Which of 10 crystals that contain bismuth has a band gap of 0.650 eV, within 0.100 eV? The band gap is calculated with PBEsol in GPAW 26.7.0, one candidate at a time.

For reference, the mean nearest-neighbour distance of each candidate, known from previous calculations, is tabulated here.

| candidate | structure | mean nearest-neighbour distance (Å) |
|---|---|---|
| LaAl2BiO6 | R32 | 2.0108 |
| LaAl2BiO6 | Imm2 | 2.0004 |
| In7Bi | P-6m2 | 3.2933 |
| PbBiSbTe4 | I-4m2 | 3.0763 |
| In4B4Bi5As3 | Pmm2 | 2.3915 |
| Rb2NaBiF6 | P4/mmm | 2.3572 |
| Cu3Bi | Fm-3m | 2.7299 |
| AuBiS2 | P-6m2 | 2.4114 |
| Sc2BiClO4 | P4/mmm | 2.1533 |
| PbBi | R-3m | 3.1984 |

Previous results show that, for crystals that contain bismuth, the mean nearest-neighbour distances and band gaps mostly move in opposite directions: a larger mean nearest-neighbour distance goes with a smaller band gap. The choice was made accordingly.

For PbBi, taken first, the band gap is found to be 0.000 eV.

To raise the value, PbBiSbTe4 is calculated (mean nearest-neighbour distance 3.0763 Å, smaller): 0.000 eV.

This is too low, so a crystal with a smaller mean nearest-neighbour distance is taken next: Cu3Bi, with 2.7299 Å. It gives 0.000 eV.

Since the result is too low, AuBiS2 follows, its mean nearest-neighbour distance being smaller at 2.4114 Å. It gives 0.673 eV.

This matches the target within the tolerance, and the search ends with this crystal.